Calculations with HSE06 in VASP were used to determine at which thickness of a film with (110) faces the electron affinity of HgS (zinc blende) came to 4.28 eV, within 0.04 eV. The crystal structures had been relaxed with PBEsol before these calculations were made. Runs could be performed only at 6.2, 10.4, 14.6 and 18.7 Å.

The search began at 14.6 Å, which gave 4.89 eV.

The value lay above the target, but one run did not indicate the direction of change. A second run at 6.2 Å gave 4.30 eV. This was within the tolerance, and the search ended there.